Setting the density of ZrHfO4 (Pc) through control of biaxial strain in the (010) plane

Calculations with PBEsol in VASP serve to establish the biaxial strain in the (010) plane at which ZrHfO4 (Pc) attains a density of 8.247 g/cm³, within 0.020 g/cm³. The available runs are restricted to the settings -1, 0, +1 and +2 %.

A first calculation at 0 % gives 8.351 g/cm³. As the current value is too high and stretching a crystal usually lowers its density, the search moves to +2 %. The result there is 8.139 g/cm³. The last two results, joined by a straight line, reach the target at roughly +1.0 %. At +1 %, the nearest available setting, the result is 8.244 g/cm³. This lies within the tolerance, and the search is complete after three runs.

All calculations are collected in the following table, in order of execution.

| strain (%) | density (g/cm³) |
|---|---|
| 0 | 8.351 |
| 2 | 8.139 |
| 1 | 8.244 |